The question addressed here is the biaxial strain in the (001) plane needed for the in-plane stress of Al2Ga4AsP5 (Cm) to reach -3.260 GPa within 0.300 GPa. It is answered by PET-MAD-S 1.6 calculations run in UPET. Calculations are available only at -2, -1, +1 and +2 %.

The initial run is made at +2 % and gives 2.781 GPa. It is known that more stretching needs more tensile stress. Given a result that is too high, the search continued with -1 %, which gave -1.600 GPa. A straight line through the last two runs reaches the target at about -2.1 %. The nearest available setting is -2 %, which gives -3.263 GPa. This satisfies the tolerance around the target -3.260 GPa, and the search concludes after three runs.